# Screening crystals that contain silicon for a specified band gap

A crystal with a band gap of 1.804 eV, within 0.300 eV, was sought among 10 crystals that contain silicon. The band gap was calculated for one candidate after another with G0W0@PBE in VASP 6.6.1. Structural relaxation had been carried out beforehand with r2SCAN.

The candidates are listed below together with their mean atomic mass, known from before.

| candidate | mean atomic mass (u) |
|---|---|
| Si7Sn (I-42m) | 39.41 |
| HfSi2SnO8 (Immm) | 40.11 |
| SiSn3O8 (Immm) | 42.68 |
| SiSn (wurtzite) | 73.40 |
| SiGe (P3m1) | 50.36 |
| NiSi3P4 (I-42m) | 33.36 |
| SnSiO4 (F-43m) | 35.13 |
| SiO2 (C222_1) | 20.03 |
| Si2GeO6 (C2) | 24.98 |
| MgSiAs2O8 (Amm2) | 27.52 |

The candidates were chosen with the help of earlier results for crystals that contain silicon, in which a higher mean atomic mass mostly goes together with a smaller band gap.

First, Si2GeO6 was calculated, with a result of 7.941 eV. Too high a result was obtained, and the next candidate, SiGe, was picked for its higher mean atomic mass of 50.36 u. Its result is 0.853 eV. The last two results, joined by a straight line, reach the target at a mean atomic mass of about 46.95 u. The candidate nearest to this, SiSn3O8 (42.68 u), gave 3.254 eV. No crystal meeting the criteria was identified in three runs. A mean atomic mass in the range 42.68 u to 50.36 u is indicated by the results and by the rule used for the search, but no candidate that has not yet been tried lies in that range. The best result, 0.853 eV, was obtained for SiGe.